For YSc3O6 (R3), I searched for the share of Sc replaced by Lu that sets its lattice parameter a to 5.5915 Å, within 0.0100 Å, using PBEsol in CP2K 2026.2. Only the following settings could be computed: 0, 33.3, 66.7 and 100 %.

The first calculation, at 0 %, comes out at 5.4826 Å.

Because I had started at an extreme setting and fallen short, there was only one direction left to go. I moved to 33.3 % and obtained 5.5896 Å. That is close enough to the target of 5.5915 Å, so the search ends after two runs.